Which of the crystals of space group I-42m has the band gap we need

Out of 9 crystals of space group I-42m, we want the one with a band gap of 2.41 eV within 0.20 eV. The band gap comes from LAK calculations in VASP, done candidate by candidate. The crystal structures were relaxed beforehand with PBEsol, not with the method used for these values. Below is the mean atomic mass of each candidate, known before the search starts.

```
candidate,mean atomic mass (u)
Mg2GaCuS4,38.8
Ga4Bi2SbP,106.2
K3TaO8,35.5
VAu4O4,100.3
CaLi2PbO4,40.6
NaAg2PS4,49.7
ScZn2CuS4,45.9
Rb3TaO8,47.1
CdCu2SnSe4,84.3
```

Among crystals of space group I-42m, a higher mean atomic mass mostly goes with a smaller band gap, according to earlier results. This tells us where to look first.

The first candidate is CdCu2SnSe4. Its band gap comes out as 0.20 eV. The result is below the target. We move to a lower mean atomic mass and pick ScZn2CuS4 (45.9 u), which gives 1.93 eV. To bring the value up we choose a lower mean atomic mass: Mg2GaCuS4 has 38.8 u and gives 2.36 eV. This is within the tolerance, so the search ends with this crystal after three runs.